Calculations with PBE in VASP are made, one candidate after another, to find which of 12 crystals that contain barium reaches an effective hole mass of 0.732 mₑ within 0.050 mₑ.

Earlier calculations provide the minimum direct gap for every candidate. These values are given in the following table.

| candidate | structure | minimum direct gap (eV) |
|---|---|---|
| Ba3SrO4 | Pm-3m | 2.1 |
| BaZrAl2O6 | R32 | 3.1 |
| BaZrAl2O6 | I-42m | 3.0 |
| BaSrMg4P4 | P-3m1 | 1.6 |
| BaLaScO4 | I4mm | 3.1 |
| BaTiSO2 | Pm | 1.8 |
| BaCaZr2O6 | Cmcm | 3.5 |
| BaMg2AsP | P4mm | 1.2 |
| Ba2BiSbO6 | Fm-3m | 2.7 |
| BaSrMg4As4 | P-3m1 | 1.4 |
| Ba2SrSn3O9 | P-3m1 | 0.8 |
| Ba2TaSbO6 | Fm-3m | 1.9 |

Earlier results for crystals that contain barium show that those with a larger minimum direct gap mostly have a larger effective hole mass. This guides the choice of candidates.

Ba2TaSbO6 is calculated first and gives 0.319 mₑ.

As the result falls short of the target, the next candidate should have a larger minimum direct gap. Ba2BiSbO6, with 2.7 eV, gives 0.697 mₑ.

Since this result is within the tolerance, the crystal in question is the one looked for.